Which of 14 films with (001) faces has an ionisation energy of 5.761 eV, within 0.100 eV? We calculate the ionisation energy candidate by candidate with HSE06 in VASP 6.6.1. Before these calculations, we relax the crystal structures with PBEsol. Earlier calculations give the band gap for every candidate, as the following table shows.

```
candidate      crystal structure                              film  band gap (eV)
CdSb(001)                   Pbca                             4.3 Å           1.46
NaAsF6(001)                Fm-3m                            12.1 Å           7.54
TeO2(001)               P4_32_12                             5.6 Å           2.19
Si(001)                  diamond                   6.8 Å, H-capped           2.41
GeSnO4(001)              P-42_1m                            18.3 Å           1.76
MnWO4(001)                  P2/c                             5.0 Å           4.06
PbTe(001)              rock salt                            19.3 Å           1.40
SiGe2H(001)                    –  10 Å, H-capped, H at the surface           1.65
Hf3S2O4(001)                   –             8 Å, S at the surface           2.64
Ca3AsN(001)                 Pnma                            13.3 Å           0.95
ScAlInN3(001)                  –           10 Å, Al at the surface           0.97
LaTaO4(001)               P2_1/c                            11.5 Å           5.42
MgO(001)               rock salt                             8.4 Å           4.95
KF(001)                rock salt                            16.0 Å           6.73
```

For films with (001) faces, earlier results link a larger band gap with a higher ionisation energy in most cases. The next choice relies on this. We begin with Ca3AsN(001) and find 2.363 eV. Too low. Next comes MgO(001), with a larger band gap of 4.95 eV. We obtain 6.356 eV. From a linear estimate through the last two points, the target lies at a band gap of about 4.35 eV. MnWO4(001), at 4.06 eV, comes closest and returns 7.318 eV. The result for MnWO4(001) moves away from the target, against the rule of thumb. The band gap is not all that counts. We continue the search. To lower the result, we pick Si(001), whose band gap is smaller at 2.41 eV. The calculation gives 5.753 eV. The result lies within the tolerance. We take this crystal as the answer and end the search.